Matching a density specification within crystals that contain cobalt

To find which of 17 crystals that contain cobalt reaches a density of 9.14 g/cm³ (within 0.20 g/cm³), candidates were run one by one with AM05 in SIESTA 5.4.2.

Already available for all candidates is the mean atomic mass, shown below.

| candidate | structure | mean atomic mass (u) |
|---|---|---|
| CaCoNiP2 | I-4m2 | 43.93 |
| Co2Ni2Si3Ge | Pm | 49.02 |
| Fe4Co3Ni | P4/mmm | 57.36 |
| Co3Pb2S2 | R-3m | 93.62 |
| HfCoSi2Ge2 | R3m | 73.14 |
| Al2CoNi | Heusler | 42.90 |
| Co3Ru2Si10 | R-3m | 43.99 |
| CoSi | P2_13 | 43.51 |
| GaCo | CsCl type | 64.33 |
| Co5Mo3 | R32 | 72.81 |
| KCoF3 | P4/mmm | 31.01 |
| CoCuSiGe | Pmc2_1 | 55.80 |
| CoNiTe4 | P-3m1 | 104.67 |
| AlCo | CsCl type | 42.96 |
| AlCoRh | P3m1 | 62.94 |
| Co2CuSn | Heusler | 75.03 |
| Co2NCl | P3m1 | 41.83 |

As earlier results for crystals that contain cobalt show, a higher mean atomic mass usually means a higher density. Candidates are chosen with this in mind.

1. First up is Co3Ru2Si10, at 5.44 g/cm³.
2. Since the result falls short, Co2CuSn is chosen for its higher mean atomic mass of 75.03 u. Result: 9.85 g/cm³.
3. On a linear estimate, the target corresponds to a mean atomic mass of about 70.03 u. Running Co5Mo3, the closest remaining candidate at 72.81 u, gives 10.07 g/cm³.
4. Against expectation, Co5Mo3 lands further from the target. Mean atomic mass alone does not decide the outcome, and the search goes on. With the result too high, the search moves to AlCoRh, whose mean atomic mass is 62.94 u, a lower value. It yields 8.35 g/cm³.
5. Linear estimate from the last two results: a mean atomic mass of about 67.47 u. The closest candidate left is GaCo, at 64.33 u, which yields 9.28 g/cm³.

The crystal meets the requirement, so no further candidates are checked. Total: five runs.